Calculations with PET-OMat-S in UPET 0.3.1 were used to determine at which strain along [001] under uniaxial stress the uniaxial stress of TaZn2 (Cmmm) came to 1.4 GPa, within 0.2 GPa. The calculations were restricted to the settings -1.6, -0.8, +0.8 and +1.6 %, and no other values were accessible.

Starting at +1.6 %, the first result was 2.8 GPa.

The value so far was too high. Since more stretching needs more tensile stress, the next run used +0.8 %, which gave 1.3 GPa. The search was therefore finished, having reached 1.4 GPa within the tolerance.